Biaxial strain in the (0001) plane as a means of setting the mean nearest-neighbour distance of YSc2In2N5 (R3m)

We determine the biaxial strain in the (0001) plane at which the mean nearest-neighbour distance of YSc2In2N5 (R3m) reaches 2.3128 Å to within 0.0020 Å, using PBEsol calculations performed with VASP 6.6.1. In the present work, only the settings -1, 0, +1 and +2 % were accessible to calculation.

An initial calculation at -1 % yields 2.2777 Å. The value obtained so far is too low. Since stretching a crystal usually moves its atoms apart, the next run used +1 %, which gave 2.3005 Å. A linear estimate from the last two runs gives about +2.1 %. The nearest setting that can be used is +2 %, yielding 2.3120 Å. The result agrees with the target of 2.3128 Å within the tolerance, which concludes the search.